The aim here is to find the pressure at which Na5PF2 (P4/mmm) attains a mean nearest-neighbour distance of 2.1977 Å, to within 0.0080 Å. The answer comes from calculations with r2SCAN+D3(BJ), run in VASP 6.6.1. Calculations are available only at the following settings: 0, 3, 6, 9 and 12 GPa.

Starting at 0 GPa gives a value of 2.3563 Å. It is well established that pressure usually brings the atoms closer together. As the current result was too high, the setting 3 GPa was the sensible next choice, and it returned 2.3030 Å. A linear estimate from the two most recent results points to roughly 8.9 GPa. The closest setting that can be used is 9 GPa, and it yields 2.2289 Å. The two latest results, joined by a straight line, suggest about 11.5 GPa. At 12 GPa, the closest available value, the calculation gives 2.2024 Å. That is close enough to the target of 2.1977 Å, so the search stops after four runs.